## ZnTe (zinc blende): the biaxial strain in the (001) plane needed for a wanted minimum direct gap

I search for the biaxial strain in the (001) plane that brings the minimum direct gap of ZnTe (zinc blende) to 1.084 eV ± 0.006 eV, calculating with PBE in VASP. Runs are available at -1, 0, +1 and +2 % and at no other settings.

The first run, at +2 %, gives 0.893 eV. My first run used the setting at one end of the range, and its result came out too low. That leaves only settings on one side, so I ran +1 % next, which gives 0.981 eV. A linear estimate from the two latest runs gives about -0.2 %. The closest setting I can use is 0 %. It gives 1.073 eV. Right direction, but too short a step. I continue to -1 % and get 1.087 eV. This result lies within the tolerance of the target, and I stop after four runs.